Dependence of the density of Ga2TeSe (P-6m2) on the pressure

Which pressure brings the density of Ga2TeSe (P-6m2) to 5.72 g/cm³, within 0.05 g/cm³, was established by successive PBE+D3(BJ) calculations with VASP 6.6.1. Only the settings 0, 1, 2 and 4 GPa can be examined, as the runs are restricted to these values.

The search begins at 2 GPa, where the value is 5.59 g/cm³.
Because pressure raises the density, a result that is too low points to the side of the range where 4 GPa lies, and the run at that setting gave 5.82 g/cm³.
The neighbouring settings 2 GPa and 4 GPa enclose the target of 5.72 g/cm³, yet both results miss it by more than the tolerance. The best available choice is therefore 4 GPa, which gives 5.82 g/cm³. A straight line between the two results meets the target near 3.1 GPa.